The task: find, among 17 crystals that contain caesium, a crystal whose volume per atom is 16.1 Å³, within 1.0 Å³. Each candidate gets its own PBEsol calculation in VASP.

Our starting point is the mean atomic mass of each candidate, listed below.

```
candidate   structure  mean atomic mass (u)
CsLaTaFeO6      F-43m                  60.5
Cs2KYCl6        Fm-3m                  60.7
CsAsH2O4       P2_1/m                  34.2
CsLuS2           R-3m                  93.0
CsAg2Br3         Cmcm                  98.1
Cs2AgSbI6      P4/mmm                 125.7
CsK3Ag4F12       P422                  45.5
CsBr2Cl        P4/mmm                  82.0
Cs2AgBiCl6     P4/mmm                  79.5
CsAuO            Cmcm                 115.3
Cs2NiF6         Fm-3m                  48.7
CsKCl2         P4/mmm                  60.7
Cs2ZrPCl        P-6m2                  84.7
CsZr2As2       I4/mmm                  93.0
Cs3NaF4         Pm-3m                  62.2
CsRbPdC2         P3m1                  69.8
CsLiTa2O6        Pmm2                  59.8
```

For crystals that contain caesium, earlier results link a higher mean atomic mass to a larger volume per atom in most cases. We let this steer the search.

1. We begin the search with Cs2KYCl6 and obtain 34.1 Å³.
2. Since the value lies above the target, we move to a lower mean atomic mass and take CsAsH2O4, at 34.2 u. It yields 15.6 Å³.

With this crystal the search is complete after two runs, since it is the one we are looking for.